Selection of a crystal by mean nearest-neighbour distance from crystals of space group I422

Among 11 crystals of space group I422, a crystal with a mean nearest-neighbour distance of 2.871 Å, within 0.010 Å, was sought by calculating the mean nearest-neighbour distance of one candidate after another with PBE in VASP.

The table below gives the known mean atomic mass of every candidate.

| candidate | mean atomic mass (u) |
|---|---|
| MnAl4Cu | 37.74 |
| ZnAl4Cu | 39.48 |
| Zr4CoCu | 81.23 |
| Al4CuIr | 60.62 |
| MnFeSn4 | 97.60 |
| YAl3Te4 | 85.03 |
| Hf4ZnSi | 134.57 |
| NiHgPb4 | 181.35 |
| Ta2Se8I | 101.87 |
| Nb2Se8I | 85.86 |
| BaSrCu4B4O12 | 32.47 |

Among crystals of space group I422, a higher mean atomic mass has in earlier results mostly gone with a larger mean nearest-neighbour distance, which served as a guide in choosing the next candidate.

The search begins with ZnAl4Cu, which gives 2.583 Å. Too low a value calls for a higher mean atomic mass, so YAl3Te4, with 85.03 u, follows and gives 2.876 Å. Its result meets the target of 2.871 Å within the tolerance, which identifies it as the crystal sought.